The strain along [001] under uniaxial stress required for MgSiO3 (C2/c) to have a transverse strain of −0.5 %, within a tolerance of 0.1 %, is found through a series of PET-MAD-S 1.6 calculations in UPET. Runs can be carried out at -2, -1, +1 and +2 %, and at no other setting.

A first calculation at −2 % yields 0.5 %. Physical reasoning fixes the next step. The present value is too high, and a crystal that is stretched in one direction usually shrinks across it, so the search continues with +1 %, giving −0.2 %. Following a straight line through the two latest results leads to about +2.3 %. The nearest setting, +2 %, produces −0.5 %. With the result inside the tolerance, the search is complete after three runs.